## A target density: choosing among crystals of space group P3m1

Here the search runs over crystals, not settings: 16 crystals of space group P3m1, each calculated in turn with MACE-MPA-0 in MACE 0.3.16, until one has a density of 5.826 g/cm³ within 0.200 g/cm³.

This table lists the known mean atomic mass of each candidate.

| candidate | mean atomic mass (u) |
|---|---|
| Co3Cu2Ru | 67.49 |
| CdSiTeC | 70.03 |
| Co2NiMo2Si4 | 53.42 |
| Ag5Pd4Sn3 | 110.10 |
| Al7Co2Ni2Cu4 | 45.22 |
| AlGa2As2N | 55.05 |
| CoCuPd | 76.30 |
| FeCoNi | 57.82 |
| ZnBeO2 | 26.60 |
| MgZn2S3 | 41.87 |
| Zn4S3O | 46.71 |
| Co3PdPt2 | 112.23 |
| CeScO3 | 46.61 |
| MgZn2HgO4 | 52.46 |
| HfTi3Al2C2 | 50.01 |
| Hg6TeSe3S2 | 136.01 |

For crystals of space group P3m1, earlier results suggest that the density is mostly higher when the mean atomic mass is higher. We let this guide the search. Candidate one is ZnBeO2, and its density is 4.591 g/cm³. This lies below the target. A crystal with a higher mean atomic mass comes next, namely MgZn2S3 (41.87 u), and the result is 3.275 g/cm³. Against the rule of thumb, MgZn2S3 took us away from the target. The mean atomic mass alone does not decide the result, so the search goes on. Since the value is too low, the next candidate has a higher mean atomic mass: Co3Cu2Ru with 67.49 u, giving 9.449 g/cm³. A straight line through the last two results puts the target at a mean atomic mass of about 52.46 u. Of the crystals left, MgZn2HgO4 (52.46 u) comes nearest, and it gives 6.377 g/cm³. From the last two results, a linear estimate gives a mean atomic mass of about 49.76 u. We take HfTi3Al2C2, the nearest remaining crystal at 50.01 u, and get 5.688 g/cm³. This crystal meets the target within the tolerance, and the search ends after five runs.